The task is to find a crystal with an effective hole mass of 0.223 mₑ among 9 sheets that contain aluminium. A result within 0.003 mₑ counts. We run r2SCAN in VASP, one candidate at a time.

Each candidate's band gap is known from earlier calculations. The table lists them.

| candidate | band gap (eV) |
|---|---|
| Al8Te4SeS3 | 1.6 |
| AlN | 3.5 |
| Al4Te2SeS | 1.7 |
| Al8Te4Se3S | 1.9 |
| Al2TeS | 1.5 |
| Al3In3Te2Se4 | 2.0 |
| Al2GaIn3Te2Se4 | 1.9 |
| Al4TeSe2S | 2.0 |
| AlGa2In3Te2Se4 | 1.8 |

In earlier results for sheets that contain aluminium, band gap and effective hole mass mostly rise together. So we pick candidates by their band gap.

The first candidate is AlN. Its effective hole mass comes out at 1.489 mₑ. Since the value exceeds the target, the next candidate should have a smaller band gap. This is Al8Te4SeS3, at 1.6 eV, which yields 0.225 mₑ. This crystal meets the target, 0.223 mₑ, and we stop after two runs.